### Finding the pressure that gives Co2NiSi6 (Immm) the wanted change in volume per atom

The target is a change in volume per atom of −7.304 % for Co2NiSi6 (Immm), within 0.300 %, and the setting to be found is the pressure. All runs use PBE in SIESTA. Only the settings 5, 10, 15 and 20 GPa can be used for the calculations.

At 10 GPa, the first calculation gives −5.101 %.

This is too high, and one run alone does not show which way to go, so a second run is made at 20 GPa. It gives −9.095 %.

From the last two runs, a linear estimate places the target near 15.5 GPa. The run at 15 GPa, the nearest available setting, gives −7.218 %.

With this result inside the tolerance, the search for −7.304 % is complete after three runs.